Among 8 crystals that contain hafnium, one with a density of states near the Fermi level of 0.46 states/eV per atom, within 0.01 states/eV per atom, is sought. Calculations with rVV10 in Quantum ESPRESSO are run one candidate at a time. These calculations start from structures relaxed with a different method, r2SCAN.

The following table lists the candidates with their mean atomic mass, known beforehand.

```
candidate  structure  mean atomic mass (u)
HfAu2         I4/mmm                 190.8
HfPt2         I4/mmm                 189.6
HfVCN            R3m                  63.9
ZrHfTaSi          Pm                 119.7
ZrHfSiGe          Pm                  92.6
Hf2Ti2CN3        R3m                  63.3
Hf3C2       P6_3/mmc                 111.9
HfCu2         I4/mmm                 101.9
```

We choose candidates using a trend in earlier results for crystals that contain hafnium. In these, the density of states near the Fermi level is mostly higher when the mean atomic mass is higher.

The search begins with HfAu2. Its density of states near the Fermi level is 0.51 states/eV per atom. This is too high, so the next candidate has a lower mean atomic mass: HfPt2, with 189.6 u. It gives 0.56 states/eV per atom. Against the rule of thumb, HfPt2 gives a value further from the target. The mean atomic mass does not tell the whole story. We continue. Since the value is too high, we move to a lower mean atomic mass. The candidate is ZrHfTaSi (119.7 u), which gives 0.91 states/eV per atom. The result for ZrHfTaSi went the wrong way. The mean atomic mass is clearly not the only factor. The search goes on. Since the value is too high, we move to a lower mean atomic mass. The candidate is HfVCN (63.9 u), which gives 0.46 states/eV per atom. This crystal meets the target. The search took four runs.